Finding the biaxial strain in the (100) plane that gives GaAlN2 (Pm) a chosen strain normal to the plane

For GaAlN2 (Pm), the question is at which biaxial strain in the (100) plane the strain normal to the plane reaches 0.71 %, within 0.07 %. Calculations with PBEsol in VASP answer it one run at a time. It helps to keep in mind that the calculations cover just -1.5, -0.75, +0.75 and +1.5 %, and nothing beyond these settings.

A first calculation at +0.75 % yields −0.34 %.

With the current result too low, physics offers a clear hint: a crystal that is stretched in a plane usually gets thinner across it. Following that hint, the search moves to −1.5 %, which gives 0.71 %. This is close enough to the target of 0.71 %, so the search stops after two runs.